The exercise asked at which strain along [100] under uniaxial stress the transverse strain of V2MoO8 (Cmm2) reached 0.40 %, within 0.07 %. Calculations with PBEsol in GPAW 26.7.0 were used to answer it. Runs could be carried out only at -1.5, -0.75, +0.75 and +1.5 %, so the search was restricted to these settings.

A first run was made at -1.5 %. It gave 0.75 %.

At this stage the value was too high. It is known that a crystal that is stretched in one direction usually shrinks across it. The search therefore continued with -0.75 %, and the result was 0.37 %. The value was within the tolerance of the target, which ended the search.